# Screening crystals that contain arsenic for a chosen value of effective electron mass

We search 9 crystals that contain arsenic for an effective electron mass of 0.936 mₑ, within 0.020 mₑ, calculating one candidate at a time with PBE+D3(BJ) in GPAW. For reference, the table lists the band gap of each candidate, taken from earlier calculations.

```
candidate	structure	band gap (eV)
AsPN2F4	Cm	3.73
SbAsSeSI2	Pm	1.21
AgAsBr4	C2/m	1.08
NaBiAsBr	R3m	0.84
Zn2AsI	R3m	0.37
MgZnAsI	P3m1	0.56
Al3SbAsP	Cm	0.87
Al4Sb2AsP	Cm	0.50
AsSI	Pnma	1.25
```

Among crystals that contain arsenic, a larger band gap has mostly gone together with a larger effective electron mass in earlier results. This trend, which we apply only within crystals that contain arsenic, guides our choice.

The first candidate is NaBiAsBr, whose effective electron mass comes out at 0.307 mₑ.

That is too low, so the next candidate should have a larger band gap: AsPN2F4, with 3.73 eV, which gives 0.939 mₑ.

The search is thus finished after two runs, since this crystal is the one we set out to find.